Crystals of space group R3m: finding a match for a target transverse speed of sound

Which of these 8 crystals of space group R3m has a transverse speed of sound of 3.52 km/s, within 0.10 km/s? We find out by calculating transverse speed of sound for one candidate after another with PET-OMat-S in UPET. Here's the mean atomic mass of each candidate, which we already know:

| candidate | mean atomic mass (u) |
|---|---|
| NbCu3Se3S | 69.1 |
| Al5SbAs3P | 51.2 |
| LiYTe2 | 87.8 |
| HfVCN | 63.9 |
| Sc3HfRu8 | 93.5 |
| ZrNbMoC2 | 60.8 |
| TaVMoC2 | 70.4 |
| AgPd3Sn | 109.2 |

Here's a helpful pattern: among crystals of space group R3m, the mean atomic mass and the transverse speed of sound tend to move in opposite directions. A higher mean atomic mass mostly means a lower transverse speed of sound.

Starting with Sc3HfRu8, the result is 2.29 km/s. Too low. Next is TaVMoC2, whose mean atomic mass is lower at 70.4 u, and it gives 3.56 km/s. That matches the target of 3.52 km/s within the tolerance, so this crystal is the one we wanted.